Calculations with WC in FLEUR MaX-R8.1 are used to determine the biaxial strain in the (001) plane at which AlCo (CsCl type) reaches a Fermi velocity of 2.93 ×10⁵ m/s, allowing a deviation of 0.01 ×10⁵ m/s. The geometries were not relaxed anew here, but taken from an earlier relaxation with PBE. Calculations are available only at -2, -1, 0, +1 and +2 %, so the answer can be given only in terms of these settings.

A first calculation at +1 % gives a value of 2.77 ×10⁵ m/s. This is too low, and a single run does not show in which direction the setting should move, so a second run is made at -1 %, giving 2.86 ×10⁵ m/s.

A linear estimate from the two latest runs gives about -2.6 % for the target, and the nearest available setting, -2 %, produces 2.93 ×10⁵ m/s. The target is met at -2 %, where the value comes to 2.93 ×10⁵ m/s, and three runs were needed in all.